## Finding the biaxial strain in the plane normal to [001] that gives MoS2 (3R-MoS2 type) a chosen band gap

Our goal: tune the biaxial strain in the plane normal to [001] until the band gap of MoS2 (3R-MoS2 type) comes to 1.03 eV, to within 0.04 eV. Each run is an r2SCAN+rVV10 calculation done in the unnamed plane-wave code. The list of possible settings is short: -4.13, -3.33, -1.86, 0 and +4.24 %. Nothing outside that list can be run.

At -3.33 %, our first calculation comes out at 1.22 eV. The result is too high, and we need a second point to know which way to move. At -1.86 % we get 1.13 eV. If we draw a straight line through the last two points, it hits the target near -0.23 %. So we run at 0 %, the closest available setting, and get 1.02 eV. Close enough, so no further runs are needed.